The bulk modulus was to come to 49.5 GPa, within 1.0 GPa, for one of 12 crystals of space group P3m1 that contain antimony. The candidates were calculated singly with MACE-MPA-0 in MACE. For each candidate the mean nearest-neighbour distance was known from earlier calculations, as listed in the following table.

```
candidate    mean nearest-neighbour distance (Å)
Al2SbP                                     2.459
GaIn5SbAs5                                 2.649
In6Sb2P3N                                  2.533
AlGaInSb3                                  2.711
Al3Ga4InSb8                                2.693
InAuSb2                                    2.756
NiAuSnSb                                   2.675
In4SbAsN2                                  2.372
AlGa2SbAs2                                 2.518
AlSbAsN                                    2.164
EuCd2SbAs                                  2.895
AlInSbN                                    2.174
```

Among crystals of space group P3m1 that contain antimony, earlier results had shown that the bulk modulus was mostly lower where the mean nearest-neighbour distance was larger. The candidates were picked with this in mind.

For In6Sb2P3N, the first candidate, the bulk modulus came out as 56.9 GPa.

Being too high, the result pointed to a larger mean nearest-neighbour distance. NiAuSnSb (2.675 Å) was calculated next and gave 87.9 GPa.

Against the rule of thumb, NiAuSnSb took the result further from the target. The mean nearest-neighbour distance was clearly not the only factor, and the search continued. Since the value exceeded the target, EuCd2SbAs, with its larger mean nearest-neighbour distance of 2.895 Å, was taken next, giving 45.4 GPa.

The value was below the target. A smaller mean nearest-neighbour distance was needed, and InAuSb2, at 2.756 Å, gave 45.0 GPa.

With InAuSb2, the result moved away from the target despite its mean nearest-neighbour distance. The rule of thumb did not hold here, and the search went on. Being too low, the result pointed to a smaller mean nearest-neighbour distance. Al3Ga4InSb8 (2.693 Å) was calculated next and gave 49.4 GPa.

Its result matched 49.5 GPa within the tolerance, which made it the crystal looked for.